### Search among crystals of space group I-4m2 for a given mean nearest-neighbour distance

Goal: among 12 crystals of space group I-4m2, find one with a mean nearest-neighbour distance of 2.9601 Å within 0.0300 Å. The mean nearest-neighbour distance is computed with PBEsol in Quantum ESPRESSO for one candidate after another.

I start from the mean atomic mass, which is available for all candidates:

| candidate | mean atomic mass (u) |
|---|---|
| Mg5TeSe4 | 57 |
| Ga5SbAs2P2 | 68 |
| Zn3Be2Se4S | 56 |
| ZrHfSiGeO8 | 42 |
| InGeBiTe4 | 130 |
| Ga2GeS4 | 49 |
| ScNbO4 | 34 |
| Hf2TiSiO8 | 47 |
| Al2InAs2P | 58 |
| SiPbO4 | 50 |
| Ga2InB2N5 | 35 |
| Cu2AgI3 | 103 |

For crystals of space group I-4m2, earlier results link a higher mean atomic mass to a larger mean nearest-neighbour distance in most cases. That guided which candidate I took. I began with SiPbO4. Its mean nearest-neighbour distance comes out as 1.8486 Å. The value lies below the target, which points to a higher mean atomic mass. The next candidate is InGeBiTe4, with 130 u, and it yields 2.9730 Å. That matches the target of 2.9601 Å, and the search ends after two runs.